### A scan over the biaxial strain in the (0001) plane to reach a wanted volume per atom for GaBPN (P-6m2)

We want to find the biaxial strain in the (0001) plane that brings the volume per atom of GaBPN (P-6m2) to 16.21 Å³, give or take 0.08 Å³, using RPBE+D3 in GPAW. Runs can be done at -2.4, -1.2, 0, +1.2 and +2.4 %, but not at any setting in between or beyond.

The first run, at 0 %, gives 15.51 Å³. The current result is too low. Given that stretching a crystal usually gives it more volume, the setting +2.4 % is the sensible next step, and it yields 16.26 Å³. This result is close enough, so no further runs are needed. If we interpolate between the runs, the value of exactly 16.21 Å³ falls at about +2.24 %.